### Lattice parameter b of SiP (single layer) as a function of share of P replaced by As

At what share of P replaced by As does SiP (single layer) have a lattice parameter b of 20.696 Å, within 0.040 Å? Calculations with PBE in GPAW 26.7.0 answer this. Calculations are available only at the following settings: 0, 33.3, 50, 83.3 and 100 %.

The search begins at 83.3 %, with a result of 21.257 Å.
This is too high. A single run does not show which way to go, so a second run is made at 100 %. It gives 21.363 Å.
The direction was wrong. At 50 %, on the other side, the result is 20.962 Å.
The direction was right but the step too small. At 0 %, further on, the result is 20.579 Å.
Since the results at 0 % and 50 % lie on either side of the target, 33.3 % is tried next, giving 20.804 Å.
Between 0 % and 33.3 %, which are neighbours among the available settings, the result passes through 20.696 Å, yet neither run lands within the tolerance. The search ends with 33.3 % as the closest, at 20.804 Å. Interpolating linearly gives about 17 %.